This search looks among 11 crystals of space group R3 for one whose minimum direct gap is 4.284 eV within 0.100 eV, calculating candidates one by one with PBE0 in VASP. The calculations start from structures that had already been relaxed with PBE. For each candidate, the mean atomic mass is already available, as shown in the following table.

| candidate | mean atomic mass (u) |
|---|---|
| Na3TaH6O7 | 21.64 |
| Al5GaN6 | 24.06 |
| LaScAlBiO6 | 51.58 |
| AlGaIn2O6 | 42.23 |
| Na3VH6O7 | 14.00 |
| Al3InO6 | 29.18 |
| Na3NbH6O7 | 16.47 |
| NaLiNbSbO6 | 34.06 |
| Na3AsH6O7 | 15.41 |
| LuGaIn2O6 | 57.03 |
| LiTi2SbS6 | 41.68 |

Since earlier results for crystals of space group R3 show a higher mean atomic mass mostly accompanying a smaller minimum direct gap, the search among them relied on this tendency.

The first candidate is Na3VH6O7, whose minimum direct gap comes out as 6.317 eV. Since the result lies above the target, we turn to a crystal with a higher mean atomic mass, namely NaLiNbSbO6 (34.06 u), which yields 5.148 eV. The straight line through the last two points reaches the target at a mean atomic mass near 48.89 u, and LaScAlBiO6, whose mean atomic mass of 51.58 u is closest among those left, yields 4.452 eV. Following a linear estimate of about 55.81 u for the mean atomic mass, we choose LuGaIn2O6, the closest remaining candidate at 57.03 u, and obtain 4.264 eV. The search thus ends with this crystal as the one that was sought.